# Searching crystals of space group R3m that contain phosphorus for a given minimum direct gap

Which of these 12 crystals of space group R3m that contain phosphorus has a minimum direct gap of 1.65 eV, within 0.05 eV? We'll check them one by one, using r2SCAN in VASP. The geometries here were relaxed with PBEsol first. These calculations used them as they were. Here's the mean atomic mass of each candidate. That part is known already.

```
candidate    mean atomic mass (u)
Al4AsP3                        34
Ga2In3As2P3                    73
Ga4AsP3                        56
B2PN                           17
AlGaIn2P4                      56
AlGa3As2P2                     56
AlGaSbP                        62
Al2Ga2As3P                     56
InBAsP                         58
Ga5In2P7                       57
In4AsP3                        78
In5As4P                        90
```

In crystals of space group R3m that contain phosphorus, earlier results link the two the other way round. A higher mean atomic mass mostly means a smaller minimum direct gap. We let that steer the choice.

1. First candidate: Ga5In2P7. Result: 1.39 eV.
2. Below target. Next is Ga4AsP3, whose mean atomic mass is lower, at 56 u. We get 1.66 eV.

That is within the tolerance of the target. So we have found it, after two runs.